**Finding a suitable density among crystals that contain lithium**

Among 10 crystals that contain lithium, we look for one with a density of 2.1 g/cm³, within 0.2 g/cm³. The density is calculated with PBEsol using the unnamed code, for one candidate after another. The mean atomic mass is already known for every candidate and is listed in the table below.

```
candidate            mean atomic mass (u)
Li2TaNbO6 (R3)                         38
Na3LiC2O6 (P-6m2)                      16
LiNbS3 (R3c)                           39
Li2O (antifluorite)                    10
LiLuRhSb (F-43m)                      102
LiInSe2 (I4_1/amd)                     70
Li6SiSn2F18 (P3)                       24
LiAlO2 (P4_12_12)                      16
Li9SbAs2 (Immm)                        28
Li2GeF6 (P321)                         22
```

Earlier results for crystals that contain lithium show that those with a higher mean atomic mass mostly have a higher density, and this guides the choice of candidates.

First we calculate Li6SiSn2F18 and obtain 3.6 g/cm³. This is above the target. A lower mean atomic mass should help. Na3LiC2O6 has a mean atomic mass of 16 u, and its result is 2.2 g/cm³. This crystal therefore meets the target, and the search stops after two runs.